**Matching a target minimum direct gap in Ag2SO4 (Fddd) by varying the biaxial strain in the (100) plane**

The minimum direct gap of Ag2SO4 (Fddd) is to be brought to 3.30 eV, within 0.01 eV. The required biaxial strain in the (100) plane is found by runs with HSE06@PBE, done in GPAW. A separate method, r2SCAN, was used earlier to relax the structures. Only the settings -3, -2, -1 and 0 % are available for runs.

A first run at 0 % gives 3.22 eV. Too low a value was returned by the first run. That run had been made at an extreme setting. For this reason the remaining candidates all lie on one side, and −1 % is taken next. The result is 3.26 eV. The target is placed at about −2.0 % by a straight line through the last two runs. The run at −2 %, the nearest setting, gives 3.30 eV. This lies within the tolerance of the target. The search is finished after three runs.

All runs described above are listed below in the order in which they were made.

| strain (%) | minimum direct gap (eV) |
|---|---|
| 0 | 3.22 |
| −1 | 3.26 |
| −2 | 3.30 |